I am looking for a crystal among 12 crystals that contain zirconium whose formation energy is -1.5146 eV/atom, give or take 0.0900 eV/atom. Each candidate is calculated separately with SevenNet-0+D3(BJ) in SevenNet 0.13.0. Earlier calculations give the mean nearest-neighbour distance for each candidate, as follows.

```
candidate           mean nearest-neighbour distance (Å)
ZrHfSe4 (Pmmn)                                   2.7259
ZrPtSe4 (P2/m)                                   2.5687
ZrHfO4 (P2_1/m)                                  2.0748
ZrHfGe2O8 (C222)                                 1.9428
SrZr2PbO6 (Cmmm)                                 2.2153
Sc2ZrHfO7 (Cmc2_1)                               2.0253
MgZr2O5 (Cmcm)                                   2.0422
Zr3HfS8 (P-43m)                                  2.5707
Sr2ZrSnO6 (Amm2)                                 2.1959
ZrHfSi2O8 (C222)                                 1.8407
ZrTi2Pb3O9 (Cmmm)                                2.1007
ZrF4 (Ccce)                                      2.1290
```

Among crystals that contain zirconium, a larger mean nearest-neighbour distance has mostly gone with a higher formation energy in earlier results, so I chose the next candidate on that basis.

The first calculation, for ZrF4, gives a formation energy of -3.5691 eV/atom.

Since the result is below the target, I picked a crystal with a larger mean nearest-neighbour distance: ZrHfSe4, at 2.7259 Å. It gives -1.2043 eV/atom.

Linear estimate from the last two results: a mean nearest-neighbour distance of about 2.6476 Å. Nearest remaining candidate: Zr3HfS8, with 2.5707 Å. Result: -1.5524 eV/atom.

That matches the target of -1.5146 eV/atom, and the search ends after three runs.